This search covers 9 films that contain oxygen. The goal is an ionisation energy of 6.62 eV within 0.10 eV, and we calculate candidates one at a time using PBEsol in VASP.

From earlier calculations, the mean nearest-neighbour distance is already known for every candidate:

```
candidate	crystal structure	film	mean nearest-neighbour distance (Å)
ZrHfO4(100)	P2_1	5.0 Å	1.998
CO2(0001)	P3_121	6.1 Å	1.319
Mg5ZnO6(100)	C2/m	19.0 Å	2.100
Zr2N2O(001)	Pnma	12.6 Å	2.101
BaLaScHfO6(001)	–	9 Å, Sc at the surface	2.113
Al2O3(0001)	R-3c	10.9 Å	1.808
Zr3W2O10(110)	–	7 Å, W at the surface	1.943
NbAlO4(100)	C2/m	5.8 Å	1.840
LiGaO2(001)	I4_1/amd	10.7 Å	1.973
```

In earlier results for films that contain oxygen, the ones whose mean nearest-neighbour distance is larger mostly have an ionisation energy that is lower, so the mean nearest-neighbour distance is a useful guide here.

To start, we calculate CO2(0001) and get 9.21 eV. The value lies above the target, and Al2O3(0001), whose mean nearest-neighbour distance of 1.808 Å is larger, is tried next. The result is 6.57 eV. That matches the target of 6.62 eV, and the search ends after two runs.